To identify which of 13 crystals of four elements reaches a formation energy of −0.665 eV/atom, within 0.100 eV/atom, the candidates are calculated in turn with MACE-MPA-0+D3(BJ) in MACE 0.3.16.

For each candidate, the volume per atom from earlier calculations is shown in the table.

```
candidate    structure  volume per atom (Å³)
Cs2Sn2I3Br3       Pmmm                43.273
YAlGa2O6            R3                10.351
In4TeSe2S          R3m                30.375
Y2GaInO6         P-6m2                13.512
K3TaNb2O9         Amm2                13.176
ScPb2BiO6         Imm2                14.800
Zr3Si2GeN8          Pm                13.652
BaCaTi2O6         Pmm2                12.401
Al2Au2SeS3          C2                21.073
InSb2Se4Br        C2/m                27.505
Cs2Pt3Se2S2       Fmm2                26.595
LaLuTa2O8           C2                12.737
Ba3ZrTi2O9        Cmmm                13.614
```

Earlier results for crystals of four elements show that a larger volume per atom mostly goes with a higher formation energy. This is used to guide the choice. For K3TaNb2O9, taken first, the formation energy is found to be −2.734 eV/atom. The value lies below the target. The next candidate, In4TeSe2S, has a larger volume per atom (30.375 Å³) and yields −0.446 eV/atom. From a linear estimate through the last two results, the target corresponds to a volume per atom of about 28.729 Å³. The closest remaining candidate is InSb2Se4Br, with 27.505 Å³, which yields −0.498 eV/atom. A straight line through the last two results places the target at a volume per atom of about 18.288 Å³. Of the remaining candidates, Al2Au2SeS3 comes nearest (21.073 Å³) and gives −0.610 eV/atom. With this result, the search is concluded. This crystal meets the target.